We screened 11 crystals that contain palladium for a bulk modulus of 211.37 GPa, within 6.00 GPa, by calculating one candidate at a time with MACE-MPA-0 in MACE.

The formation energy of each candidate, known from earlier calculations, is listed below.

```
candidate            formation energy (eV/atom)
HfCoPdSi2 (I-4m2)                       −0.7094
AuPd2Sn (P4/mmm)                        −0.3607
Mn2Ni3Pd3 (P-4m2)                       −0.1403
AgAuPd2Sn (P3m1)                        −0.2086
CsPd2O3 (R-3m)                          −0.8881
BaCaPd4As4 (I4/mmm)                     −0.7253
V6PdPt (P4/mmm)                         −0.1857
ZrHfPdP (P2_1/m)                        −0.9575
Mn2Ni4AuPd (Pmmm)                       −0.0850
Co3PdSi2Ge2 (Pm)                        −0.3834
Co8Pd3Ir3 (P3m1)                         0.0798
```

For crystals that contain palladium, earlier results indicated that the bulk modulus was mostly higher when the formation energy was higher. The choice of candidates followed this trend.

1. For HfCoPdSi2, calculated first, the bulk modulus came out as 187.32 GPa.
2. This result was too low, so a crystal with a higher formation energy was taken next: Co3PdSi2Ge2, with −0.3834 eV/atom, gave 163.27 GPa.
3. The calculation for Co3PdSi2Ge2 departed from the rule of thumb and moved the result away from the target, showing that more than the formation energy mattered. We continued the search. As the result was too low, Mn2Ni3Pd3 followed, with a higher formation energy of −0.1403 eV/atom. It gave 156.95 GPa.
4. The value for Mn2Ni3Pd3 did not follow the rule of thumb and lay further from the target. The formation energy alone thus did not decide the outcome, and the search proceeded. To raise the result, we selected Co8Pd3Ir3, whose formation energy of 0.0798 eV/atom was higher, and obtained 214.24 GPa.

The search among crystals ended here, as this candidate matched the target within the tolerance.